### How to set the biaxial strain in the (001) plane so that SrTiO3 (cubic perovskite) reaches a chosen mean nearest-neighbour distance

The question is at which biaxial strain in the (001) plane the mean nearest-neighbour distance of SrTiO3 (cubic perovskite) reaches 2.1113 Å, within 0.0009 Å. I answered it with PBEsol calculations in Quantum ESPRESSO 7.5. You can't pick an arbitrary value here. Runs are possible only at -0.75, 0, +0.75 and +1.5 %.

A first calculation at 0 % comes out at 2.1077 Å. At this point the result is too low. The physics helps here: stretching a crystal usually moves its atoms apart. So +1.5 % is the sensible next step, and it returns 2.1147 Å. A linear estimate from the last two runs says about +0.77 %. So the next run is at +0.75 %, the nearest available, giving 2.1110 Å. That is within the tolerance, so the search stops here.